The biaxial strain in the (010) plane that gives AlGaO3 (C2/m) a chosen band gap

The target is a band gap of 4.53 eV for AlGaO3 (C2/m), within 0.03 eV. The setting to vary is biaxial strain in the (010) plane. Each run uses HSE06@PBE in GPAW. These calculations used fixed structures. They had been relaxed earlier with PBE. The settings at which a calculation may be performed are restricted to 0, +1.2, +2.4 and +3.6 %.

At 0 %, the first run yields 4.87 eV. The first value was too high. It came from a setting at the end of the range. Every other setting lies on the same side. We try +2.4 % and get 4.53 eV. This result is within the tolerance. In total the search used two runs.